Calculations with PBEsol in the unnamed code are used to find the shear strain between [11-20] and [1-100] that brings the minimum direct gap of BN (wurtzite) to 8.211 eV within 0.004 eV. Calculations are available only at the following settings: 0, +0.75, +1.5 and +2.25 %.

A first calculation at +2.25 % yields 8.020 eV.
With the first run at the limit of the range giving too low a value, the remaining settings all lie on one side of it. Of these, +0.75 % is taken next. The result is 8.203 eV.
The change was in the correct direction but insufficient, so the search continues further to 0 %, where the value is 8.213 eV.
The result is close enough to the target, and the search stops after three runs.
Interpolated between the runs, the setting for exactly 8.211 eV is about +0.150 %.